The question addressed here is the shear strain between [010] and [100] needed for the mean nearest-neighbour distance of Al8Ni2PtRu (C2) to reach 2.5218 Å within 0.0005 Å. It is answered by PBE calculations run in VASP. Calculations are available only at 0, +1.12, +2.25 and +3.38 %.

The search starts at +1.12 %, where the result is 2.5307 Å.

A value above the target after one run leaves the direction open, so the next run is placed at 0 %. The result is 2.5323 Å.

Reversing the direction of the last step, the next run at +3.38 % gives 2.5218 Å.

The value falls within the tolerance, which ends the search after three runs.